The search looks among 15 crystals that contain tantalum for one with a formation energy of -0.629 eV/atom ± 0.020 eV/atom. Candidates are calculated one by one with rVV10 in the unnamed plane-wave code. Earlier calculations already provide the volume per atom for each candidate. These values are:

```
candidate            volume per atom (Å³)
TaMoSe4 (Cm)                         22.0
TaWSe3S (P3m1)                       21.3
TaVSn2TeSeS6 (P3m1)                  23.2
TaPtSe2S2 (C2/m)                     22.2
TaNbPdSe6 (Cm)                       23.0
TaNbTeSe3 (P3m1)                     24.3
TaWTeSe3 (P3m1)                      23.4
TaSe5 (Cmcm)                         25.7
Ta3WSe6S2 (P3m1)                     21.8
TaMoTe4 (P-6m2)                      27.4
TaMoS4 (Cm)                          19.1
TaW3Te4Se4 (P3m1)                    24.3
TaMoTeSe3 (P3m1)                     23.3
TaMoTe3S (P3m1)                      25.1
TiTaMo2Te8 (Pmm2)                    27.3
```

Earlier results for crystals that contain tantalum show that those with a larger volume per atom mostly have a higher formation energy. This guides the choice of candidates.

We start with TaMoS4: -1.057 eV/atom. Since the value is below the target, the next candidate has a larger volume per atom: TaVSn2TeSeS6 at 23.2 Å³, giving -0.608 eV/atom. From a straight line through the last two points, the target lies at a volume per atom of about 23.0 Å³, so TaNbPdSe6, the nearest remaining candidate at 23.0 Å³, is next and gives -0.636 eV/atom. With this result the crystal in question is found, after three runs.